### Finding the thickness of a film with (110) faces that gives Mo (bcc) a chosen density of states near the Fermi level

The density of states near the Fermi level of Mo (bcc) should come to 0.969 states/eV per atom, within 0.010 states/eV per atom. The question is which thickness of a film with (110) faces achieves this. Runs with PBE in GPAW are used to find out. Settings are fixed in advance. They are 4.4, 6.6, 8.9 and 11.1 Å, and runs are possible at these only.

The search starts at 11.1 Å. The result is 0.844 states/eV per atom. No setting lies past the one used first. That first value was too low. The search can therefore move in one direction only. It moves to 8.9 Å, which gives 0.976 states/eV per atom. This lies within the tolerance. The search took two runs.